**Selecting from crystals of space group R-3m by density**

We search among 13 crystals of space group R-3m for one with a density of 20.5 g/cm³ within 0.3 g/cm³, computing one candidate after the other with PBEsol in the unnamed plane-wave code.

For each candidate, the mean atomic mass is already known:

| candidate | mean atomic mass (u) |
|---|---|
| Sc2GeS | 48.65 |
| Y4CdAgHg2 | 122.14 |
| YScGaInN4 | 46.80 |
| HgAsSe2 | 108.36 |
| BaNiF6 | 38.75 |
| Hf2V4C5 | 56.44 |
| GeBi2Te2Se2 | 129.10 |
| CoPtO2 | 71.50 |
| ZrTa3C4 | 85.26 |
| InP3 | 51.94 |
| ZrMoSi2 | 60.84 |
| ScGaN2 | 35.67 |
| AuPt | 196.03 |

Earlier results for crystals of space group R-3m show that those with a higher mean atomic mass mostly have a higher density. We use this to guide the choice.

The first candidate is BaNiF6, and its density comes out as 4.8 g/cm³. The result falls short of the target. Next comes AuPt, whose mean atomic mass is higher at 196.03 u, and it yields 20.4 g/cm³. This meets the target 20.5 g/cm³, so this crystal is the one we look for. The search ends after two runs.